Which of these 9 crystals that contain sulfur has a mean nearest-neighbour distance of 2.580 Å, within 0.010 Å? We calculate the mean nearest-neighbour distance one candidate at a time with r2SCAN in the unnamed plane-wave code. For all candidates the mean atomic mass is known in advance:

```
candidate    structure  mean atomic mass (u)
Li2CdSiS4          I-4                 35.33
Mg2GaAgS4        I-42m                 44.31
Pb2SeS            P2/m                131.36
CaCuS2          P4/mmm                 41.94
AlWS4             Cmmm                 56.51
Mg2ZnHgTe3S         Cm                 91.18
Zn5Se2S3         I-4m2                 58.10
BeAu2SnS4          I-4                 81.24
Mg2GeSnS6           R3                 43.23
```

In earlier results for crystals that contain sulfur, the mean nearest-neighbour distance was mostly larger where the mean atomic mass was higher. This tells us which candidate to try next. The first calculation, for BeAu2SnS4, gives a mean nearest-neighbour distance of 2.256 Å. Too low, which points to a higher mean atomic mass. Pb2SeS, at 131.36 u, gives 3.018 Å. From the last two results, a straight line gives a mean atomic mass of about 102.55 u. Closest among the rest is Mg2ZnHgTe3S at 91.18 u, which gives 2.539 Å. So here is where the search ends. Going by the results so far and the rule we searched with, the crystal we want should have a mean atomic mass between 91.18 u and 131.36 u. None of the untried candidates falls in that window. The closest we got was Mg2ZnHgTe3S, at 2.539 Å.